Target formation energy among crystals that contain germanium

Using PBE+U in VASP, I calculate the formation energy of 11 crystals that contain germanium one at a time until one gives -0.69 eV/atom within 0.08 eV/atom. From earlier calculations, I already have the volume per atom for every candidate:

| candidate | structure | volume per atom (Å³) |
|---|---|---|
| Gd6Pt13Ge4 | Im-3m | 19.29 |
| EuTcGe | Pnma | 20.68 |
| Ca4GdSiGe2 | I4/mcm | 27.06 |
| Gd2AuSi2Ge | Fmmm | 20.91 |
| CsFeGe3O8 | C2 | 18.01 |
| Ca2FeGe2O7 | P-42_1m | 14.48 |
| MnAg2GeO5 | P4/nmm | 13.46 |
| CaFe2Ge2O8 | P-3 | 15.10 |
| GdCr6Ge6 | P6/mmm | 14.55 |
| FePtGe2O6 | Cmmm | 10.83 |
| Eu2IrRuGe2 | Pmc2_1 | 20.41 |

I chose candidates with this in mind: among crystals that contain germanium, earlier results show that the formation energy is mostly higher where the volume per atom is larger. I start with Ca4GdSiGe2, whose formation energy comes out at -0.55 eV/atom. To bring the value down, I pick Gd2AuSi2Ge, with a smaller volume per atom (20.91 Å³), and get -0.72 eV/atom. With this result, the search is complete. This is the crystal I was after.